We want the strain along [001] under uniaxial stress at which NaTaO3 (cubic perovskite) has a mean nearest-neighbour distance of 2.1271 Å, give or take 0.0020 Å. I used PBE in CP2K 2026.2 to find it. At the moment the only settings I can compute are -3, -1.5, 0, +1.5 and +3 %.

I started at 0 %. That gives 2.1406 Å. Right now the value is too high. Since stretching a crystal usually moves its atoms apart, I moved to -1.5 %. The value there is 2.1269 Å. That is close enough to the target of 2.1271 Å, and I stopped there. An interpolation between the runs places exactly 2.1271 Å near -1.48 %.